# Which of the crystals that contain cobalt has the maximum zone-centre phonon frequency without LO shift we are after?

We have 12 crystals that contain cobalt and want the one with a maximum zone-centre phonon frequency without LO shift of 390.70 cm⁻¹, allowing 6.00 cm⁻¹. The maximum zone-centre phonon frequency without LO shift is calculated with PET-OMat-S in UPET 0.3.1 for one candidate at a time.

The table below lists the mean nearest-neighbour distance for each candidate, taken from earlier calculations.

```
candidate,mean nearest-neighbour distance (Å)
ZrCo5PtGe6 (Cmm2),2.47
Co2NiCu (P-6m2),2.47
Ta2Co9Mo (R-3m),2.49
Co2Ni3Si10 (R-3m),2.31
In2Co2Au (P3m1),2.59
DyFeCo4 (P-6m2),2.49
Co4WMo (F-43m),2.47
Li2CoRhO4 (C2/m),2.01
Co5Pd3 (C2/m),2.55
Co3Au5 (P4mm),2.65
CoIrSi4 (P4/mmm),2.35
Al3CoAgPt (P4mm),2.60
```

To choose the next candidate, we use a trend seen in earlier results for crystals that contain cobalt: those with a larger mean nearest-neighbour distance mostly have a lower maximum zone-centre phonon frequency without LO shift. For Co5Pd3, our first candidate, the calculation gives 263.52 cm⁻¹. We need a higher result, which points to a smaller mean nearest-neighbour distance. Co2Ni3Si10, with 2.31 Å, gives 394.77 cm⁻¹. We are within the tolerance now, so the search stops here with this crystal after two runs.